Locating the biaxial strain in the (010) plane at which TiNi4W (C2/m) reaches a target density

This section determines the biaxial strain in the (010) plane that gives TiNi4W (C2/m) a density of 10.52 g/cm³, within 0.02 g/cm³, from MACE-MPA-0 calculations in MACE. The available settings are limited to -2, -1, 0, +1 and +2 %.

The first run, at −1 %, gives 10.45 g/cm³. So far the result is too low. From physics, stretching a crystal usually lowers its density. This points to −2 %, and the run gives 10.52 g/cm³. The result meets the target of 10.52 g/cm³ within the tolerance, so the search stops after two runs.